We have 9 crystals of space group I4/m and want one whose Debye temperature is 174.98 K, give or take 20.00 K. The Debye temperature is calculated with UPET 0.3.1 at the PET-OMAD-S level, one crystal at a time. The mean atomic mass is already known for all the candidates. It is listed below.

```
candidate,mean atomic mass (u)
ScAg4,95.29
B2Te5,94.23
Mg5TeS4,37.74
Sc4AlN5,27.68
Y5AuTe4,115.19
Ni4W,83.72
CdPb4Te5,157.92
YIn4N5,61.82
Sc4InN5,36.47
```

A helpful pattern from earlier results on crystals of space group I4/m is that a higher mean atomic mass usually comes with a lower Debye temperature. We follow it when choosing. Our first calculation is for Sc4InN5, and it gives 736.55 K. We are above the target, so we go to Y5AuTe4, whose mean atomic mass is higher at 115.19 u. This gives 220.74 K. The result is above the target, so the next candidate should have a higher mean atomic mass. We choose CdPb4Te5, with 157.92 u, and get 161.90 K. This lies within the tolerance, so we have found our crystal after three runs.